Which of these 10 crystals of space group Cm that contain sulfur has a density of 5.20 g/cm³, to within 0.30 g/cm³? We find out by calculating candidates one after another with LDA in SIESTA.

The mean atomic mass of each candidate is already known and is listed below.

| candidate | mean atomic mass (u) |
|---|---|
| TaMoS4 | 68 |
| HfNbSn2S8 | 64 |
| Al3Se2S | 45 |
| Mg2ZnCdS4 | 44 |
| Ga2In2SeS3 | 68 |
| Ga3Se2S | 67 |
| PtIrTe2S2 | 118 |
| Pt3Se5S | 112 |
| ZnHg3Se2S2 | 111 |
| In3Se2S | 89 |

Within crystals of space group Cm that contain sulfur, the density is mostly higher when the mean atomic mass is higher, based on earlier results. We lean on that here. Our first run is on Mg2ZnCdS4, which gives 3.36 g/cm³. Too low. Next is HfNbSn2S8, whose mean atomic mass is higher at 64 u, and it gives 5.06 g/cm³. That matches the target of 5.20 g/cm³, and the search ends with this crystal.